To find the pressure at which CdTe (zinc blende) has a band gap of 1.183 eV (within 0.020 eV), calculations were run with r2SCAN using VASP. The data set contains runs for 0, 1, 2, 3 and 4 GPa, and for no other settings.

The search starts at 0 GPa, where the result is 1.156 eV. The first run used a setting at one end of the available range, and its value came out too low. Only settings on one side of it remain, so the next run uses 2 GPa. It gives 1.302 eV. Since the results at 0 GPa and 2 GPa lie on either side of the target, a run is made at 1 GPa in between. The result is 1.232 eV. No available setting gives a result close enough to 1.183 eV. The target lies between the results of two neighbouring settings, 0 GPa and 1 GPa, and neither is within the tolerance. 0 GPa comes closest, with 1.156 eV. On a straight line between the two results, the target falls at about 0.4 GPa.

The table below lists all of the runs described above, in the order in which they were made.

| pressure (GPa) | band gap (eV) |
|---|---|
| 0 | 1.156 |
| 2 | 1.302 |
| 1 | 1.232 |